### How to set the biaxial strain in the (001) plane so that HfNiGe (half-Heusler) reaches a chosen strain normal to the plane

At what biaxial strain in the (001) plane does HfNiGe (half-Heusler) reach a strain normal to the plane of -1.314 %, to within 0.100 %? Calculations with PBEsol in VASP 6.6.1 can settle this. The settings available are -2, -1, +1 and +2 %. No other values can be run.

A first calculation at -2 % comes out at 1.585 %. At this point the result is too high. The physics helps here: a crystal that is stretched in a plane usually gets thinner across it. So -1 % is the sensible next step, and it returns 0.764 %. Fitting a straight line to the last two runs suggests +1.5 %. The closest setting on offer is +2 %, and the result is -1.380 %. That is within the tolerance, so the search stops here.

The table below lists every run from above in the order it was carried out.

| strain (%) | normal strain (%) |
|---|---|
| -2 | 1.585 |
| -1 | 0.764 |
| 2 | -1.380 |